### Finding the pressure that sets the minimum direct gap of ZrSnPb2O6 (Amm2)

Worked exercise: using PBE0@PBE in GPAW 26.7.0, determine the pressure for which the minimum direct gap of ZrSnPb2O6 (Amm2) equals 4.61 eV to within 0.02 eV. All geometries were taken from earlier relaxations with r2SCAN. The settings at which a run can be made are 0, 3, 6 and 9 GPa, and none besides.

A first calculation at 0 GPa yields 4.32 eV. With the first run made at a limit of the range and its value too low, settings on only one side are left for consideration. 6 GPa is selected next. The result is 4.60 eV. This is within the tolerance, so the search stops here.